Search for a target minimum direct gap among crystals that contain tin

The aim is to find, among 13 crystals that contain tin, one with a minimum direct gap of 1.441 eV to within 0.100 eV. Candidates are calculated one after another using optB88-vdW in VASP. Structural relaxation preceded the calculations and was carried out with rev-vdW-DF2.

Listed below is the mean atomic mass of each candidate, known before the search.

```
candidate	structure	mean atomic mass (u)
SnSe	Pnma	98.8
Sn2SeS	Pmn2_1	87.1
GeSnPb2S4	Pm	91.7
Ge3SnBr8	P-6m2	81.3
GeSnSe2	Pmc2_1	87.3
CdSnI4	C2/m	123.1
SnBiSbTe4	R3m	137.1
CdSnCl4	C2/m	62.2
CdSnF4	R-3m	51.2
SnPb3Te2Se2	Pm	144.2
CdSnBr4	C2/m	91.8
Ge3SnTe2Se2	Pm	93.7
HfSnSeS3	P3m1	78.7
```

Earlier results for crystals that contain tin show that those with a higher mean atomic mass mostly have a smaller minimum direct gap, and this guides the choice.

The search starts with SnBiSbTe4, whose minimum direct gap is found to be 0.257 eV. Since the result falls short of the target, the next candidate is SnSe, with a lower mean atomic mass of 98.8 u. Its result is 0.793 eV. According to a linear estimate from the last two results, the target corresponds to a mean atomic mass of about 52.5 u. The nearest remaining candidate is CdSnF4, at 51.2 u, which yields 3.276 eV. A straight line through the last two results places the target at a mean atomic mass of about 86.4 u. Of the remaining candidates, Sn2SeS comes closest (87.1 u), and it gives 0.910 eV. The last two results, on a straight line, point to a mean atomic mass near 79.0 u. Among the candidates not yet calculated, HfSnSeS3 (78.7 u) lies nearest and gives 1.397 eV. That crystal meets the target of 1.441 eV, and the search stops here.